The target is a volume per atom of 16.58 Å³ (within 0.02 Å³) for Si5C (P-6m2). Calculations with SevenNet-0 in SevenNet 0.13.0 locate the required biaxial strain in the (0001) plane. The accessible settings are limited to -0.5, 0, +0.5 and +1 %.

We start at 0 % and obtain 16.35 Å³. The value so far is too low. Since stretching a crystal usually gives it more volume, the next run uses +1 % and gives 16.57 Å³. The result agrees with the target of 16.58 Å³ within the tolerance, and the search is complete.